### Selecting from films with (11-20) faces that contain sulfur by ionisation energy

Among 12 films with (11-20) faces that contain sulfur, which one has an ionisation energy of 6.76 eV, within 0.07 eV? To answer this, we calculate the ionisation energy with HSE06@PBE in GPAW, one candidate after another. The crystal structures had been relaxed beforehand with PBEsol.

Each candidate's band gap is available from earlier calculations. These values appear in the table that follows.

| candidate | crystal structure | film | band gap (eV) |
|---|---|---|---|
| Ge2TeS(11-20) | R3m | 4.0 Å | 1.45 |
| GeS(11-20) | R3m | 11.3 Å | 1.24 |
| MgCdSeS(11-20) | P3m1 | 4.2 Å | 3.71 |
| Mg3Te2S(11-20) | P3m1 | 10.9 Å | 3.08 |
| Zn2TeS(11-20) | R3m | 8.1 Å | 2.75 |
| MgCd2S3(11-20) | P3m1 | 8.2 Å | 3.10 |
| ZnSiCS(11-20) | R3m | 9.9 Å | 1.94 |
| MgCdTeS(11-20) | P3m1 | 4.3 Å | 3.49 |
| Cd2SeS(11-20) | P3m1 | 4.2 Å | 3.12 |
| Mg3HgTe3S(11-20) | P3m1 | 6.7 Å | 2.63 |
| GaInS3(11-20) | R3c | 12.7 Å | 2.44 |
| Mg2SeS(11-20) | R-3m | 5.6 Å | 1.35 |

Among films with (11-20) faces that contain sulfur, a larger band gap mostly goes with a higher ionisation energy. We use this to guide the search.

The starting candidate is GaInS3(11-20). The value obtained is 7.29 eV. The result lies above the target. We therefore turn to a crystal with a smaller band gap: Ge2TeS(11-20), at 1.45 eV. Its value is 5.18 eV. The last two results define a straight line. It reaches the target at a band gap of about 2.19 eV. Among those left, ZnSiCS(11-20) is closest, at 1.94 eV, and gives 5.55 eV. The search ends here without a match. The results so far, together with the rule that guided the search, place the wanted crystal at a band gap between 1.94 eV and 2.44 eV. None of the untried candidates lies in that range. The closest result was that of GaInS3(11-20), at 7.29 eV.